Determination of the biaxial strain in the (001) plane that gives LiInTeSe (I2_12_12_1) a prescribed mean nearest-neighbour distance

The mean nearest-neighbour distance of LiInTeSe (I2_12_12_1) depends on the biaxial strain in the (001) plane. The setting at which it reaches 2.639 Å, within 0.001 Å, is located here by calculations with MACE-MPA-0 in MACE. Only the settings -0.75, 0, +0.75 and +1.5 % are accessible to calculation.

A first calculation at 0 % yields 2.648 Å. The value obtained so far is too high. Since stretching a crystal usually moves its atoms apart, the next run is made at -0.75 %, which gives 2.639 Å. It agrees with the target of 2.639 Å within the tolerance, which concludes the search.